This section determines the pressure for which the lattice parameter a of NaBiO3 (R-3) is 5.6245 Å within 0.0040 Å. All runs use PBEsol in SIESTA. Runs are available at 0, 1.5, 3, 4.5 and 6 GPa and at no intermediate or further settings.

Starting at 1.5 GPa, the calculated value is 5.6601 Å.

Because pressure usually shortens the lattice parameters, a value that is too high indicates which side to search. The next setting was 4.5 GPa, and the result was 5.6220 Å.

Since this is close enough to 5.6245 Å, the search is complete.